### The biaxial strain in the (001) plane at which Y2Re4SiGeC2 (Amm2) reaches a given mean nearest-neighbour distance

To find the biaxial strain in the (001) plane at which Y2Re4SiGeC2 (Amm2) has a mean nearest-neighbour distance of 2.229 Å (within 0.001 Å), calculations were run with SevenNet-0 using SevenNet 0.13.0. Within this data set, results can only be looked up at 0, +0.8, +1.6 and +2.4 %.

The first run, at +2.4 %, gives 2.236 Å. The current value is too high, and stretching a crystal usually moves its atoms apart. The search therefore moves to +0.8 %, which gives 2.222 Å. Drawing a straight line through the last two results puts the target near +1.60 %. The closest setting that can be used is +1.6 %, and it gives 2.229 Å. Since this falls within the tolerance, the search is complete.